**Finding the right strain along [001] under uniaxial stress for a chosen volume per atom in Ti4TaAlGa4 (C2/m)**

The aim is to find the strain along [001] under uniaxial stress that gives Ti4TaAlGa4 (C2/m) a volume per atom of 15.929 Å³, within 0.006 Å³. This is worked out with a series of calculations using SevenNet-l3i5 in SevenNet. Only -2, -1, 0, +1 and +2 % are available as settings for the runs.

The first run, at -1 %, gives 15.955 Å³. With the current value too high, we can use a simple physical fact. Stretching a crystal usually gives it more volume. Following this, the search moves to -2 % and obtains 15.927 Å³. That is close enough, and the search ends.